# Setting the volume per atom of RbBr (rock salt): a search over share of Rb replaced by Ag

The question is which share of Rb replaced by Ag brings the volume per atom of RbBr (rock salt) to 40.573 Å³, within 0.900 Å³. Calculations with PBEsol in Quantum ESPRESSO answer it. Runs are available only at 0, 25, 50, 75 and 100 %.

The first run, at 75 %, gives 26.521 Å³. The value is too low, and one run does not show the direction. A second run at 25 % gives 35.305 Å³. The value moved toward the target without reaching it, so the next run goes further, to 0 %. It gives 40.051 Å³. The result lies within tolerance. Total: three runs.